In this section, the pressure was sought at which the density of Ba2TaBiO6 (R-3) reached 8.5 g/cm³ to within 0.1 g/cm³. The runs were made with PET-MAD-S 1.6 in UPET 0.3.1. Only the settings 0, 5, 10, 15 and 20 GPa were open to calculation.

At 0 GPa, the first calculation yielded 8.0 g/cm³. The current result was too low. As pressure raises the density, the setting was moved to 5 GPa, where the value came out at 8.3 g/cm³. By a linear estimate through the last two points, the target lay at about 8.3 GPa. At 10 GPa, the nearest setting that could be used, the result was 8.6 g/cm³. With this value inside the tolerance, the search was complete after three runs.